At which biaxial strain in the (100) plane does the strain normal to the plane of ZrTiTe4 (P2/m) come to 1.7 %, within 0.2 %? This is answered with rev-vdW-DF2 in VASP 6.6.1. The available runs are limited to -2.4, -1.2, +1.2 and +2.4 %.

At +1.2 %, the first run gives -0.7 %. The result so far is too low. Since a crystal that is stretched in a plane usually gets thinner across it, the next setting is -1.2 %. It gives 0.8 %. A straight line through the last two points crosses the target at about -2.6 %. The run at -2.4 %, the nearest setting, gives 1.7 %. With this, the target is reached. Three runs were needed in total.